Adjusting shear strain ε_xz to reach a target energy above the undeformed crystal in ZnGeAs2 (chalcopyrite)

The aim is to find the shear strain ε_xz that brings the energy above the undeformed crystal of ZnGeAs2 (chalcopyrite) to 5.6 meV/atom, within a tolerance of 0.3 meV/atom. The calculations are carried out with PBEsol in the unnamed plane-wave code. No settings other than +0.4, +0.8, +1.2, +1.6 and +2 % could be computed in this series.

The first run, at +0.4 %, gave 0.2 meV/atom. The present result is too low, and because the energy rises as the crystal is deformed further, the appropriate side of the range is clear. The next run, at +1.2 %, returned 2.1 meV/atom. Since the last step did not go far enough, +1.6 % was tried next. The result was 3.7 meV/atom. The result moved towards the target without reaching it. A run further on, at +2 %, gave 5.8 meV/atom. This result falls within the accepted tolerance around the target of 5.6 meV/atom. No further setting was tested.